**Ta5NbN3 (Cm): volume per atom controlled by share of N replaced by C**

Which share of N replaced by C gives Ta5NbN3 (Cm) a volume per atom of 13.84 Å³, to within 0.03 Å³? r2SCAN runs in the unnamed code settle this. Only the settings 0, 33.3, 66.7 and 100 % are available for runs.

The first run, at 66.7 %, gives 13.64 Å³.

The value is below the target, but one run cannot show the direction. At 100 % the result is 13.83 Å³.

This lies within the tolerance of the target, so no further run is needed. Total: two runs.